Target: an electron affinity of 5.4 eV ± 0.1 eV. Candidates: 9 sheets that contain bismuth. Method: LDA, GPAW, one candidate per run. Geometries were taken from a prior relaxation with PBE. The candidates and their band gap, as obtained in earlier calculations, are set out below.

```
candidate     band gap (eV)
BiSbI2Br4              2.38
Bi5SbSe9               0.64
Bi2As4Te3Se6           0.62
BiSbBr6                2.47
ScBiS3                 2.01
Bi6Te6Se2S             0.77
BiSb3Se6               0.49
BiSbI6                 2.26
Bi2Sb4Te3Se6           0.62
```

The choice is guided by earlier results for sheets that contain bismuth: in most of them, a larger band gap is accompanied by a smaller electron affinity.

Candidate 1: Bi2Sb4Te3Se6. Result: 5.2 eV. Too low. Moving to a smaller band gap, the search takes BiSb3Se6, whose band gap is 0.49 eV, and obtains 5.4 eV. BiSb3Se6 meets the target of 5.4 eV with 5.4 eV, after two runs.